Which of 11 crystals that contain gallium had a band gap of 0.79 eV, within 0.10 eV? To find out, we calculated the band gap of one candidate at a time, using LDA in CP2K. All structures had been relaxed with PBEsol before we ran the calculations described here.

We already had the mean atomic mass of all candidates, as shown in the table below.

| candidate | mean atomic mass (u) |
|---|---|
| Y2Sc2GaN5 (R3m) | 40.7 |
| YSc3Ga3In2N9 (P31m) | 43.8 |
| GaAlN2 (Pmn2_1) | 31.2 |
| AlGaO3 (Cm) | 28.9 |
| Ga2In5N7 (R3m) | 58.0 |
| GaIn (CsCl type) | 92.3 |
| Ga5Sb3As2 (R3m) | 86.4 |
| Ga2AsP (C2/m) | 61.3 |
| Ga2In2AsN3 (Pmm2) | 60.8 |
| AlGa2As2P (P3m1) | 57.9 |
| AlGaIn10N12 (I-42m) | 58.9 |

Our choice was guided by earlier results for crystals that contain gallium. In those, a higher mean atomic mass had mostly come with a smaller band gap.

The search started with AlGaO3. The calculation gave 3.09 eV.

Too high. We moved to a crystal with a higher mean atomic mass and chose Ga2AsP, at 61.3 u. Its result was 0.33 eV.

The last two results defined a straight line, which met the target at a mean atomic mass of about 55.9 u. We chose AlGa2As2P (57.9 u) as the closest match and obtained 0.79 eV.

This crystal met the target of 0.79 eV within the tolerance, so we stopped.